The question addressed here is the strain along [11-20] under uniaxial stress needed for the volume per atom of PSe (P-3m1) to reach 18.976 Å³ within 0.007 Å³. It is answered by LDA calculations run in CP2K 2026.2. Calculations are available only at 0, +0.75, +1.5 and +2.25 %.

The initial run is made at +0.75 % and gives 19.020 Å³. It is known that stretching a crystal usually gives it more volume. Given a result that is too high, the search continued with 0 %, which gave 18.979 Å³. The value falls within the tolerance, which ends the search after two runs.